The aim of this part is to find the biaxial strain in the (0001) plane at which the band gap of HfSe2 (CdI2 type) reaches 0.309 eV, to within 0.004 eV, using PBE+D3(BJ) calculations in VASP. Only the settings -0.5, 0, +0.5 and +1 % were available for the runs.

A first run was made at 0 % and gave 0.267 eV. This value is lower than the target, and to find out which way to go a second run was made at +0.5 %, which gives 0.287 eV. A linear estimate from the last two runs puts the target near +1.05 %, so I chose the nearest available setting, +1 %, where the result is 0.307 eV. This is close enough to the target of 0.309 eV, so the search ended after three runs.